I wanted to find the thickness of a film with (11-20) faces at which NaBiS2 (R-3m) had an electron affinity of 2.94 eV, to within 0.03 eV, and ran r2SCAN calculations in VASP to find it. The calculations could only be run at 4.1, 8.1, 12.2 and 16.3 Å.

I started at 16.3 Å, which gave 3.05 eV.

The result from the first run, made at an end setting, was too high. Because no setting existed past that end, the search could only continue in one direction, and 12.2 Å gave 2.93 eV.

Since that was close enough to 2.94 eV, no further runs were needed.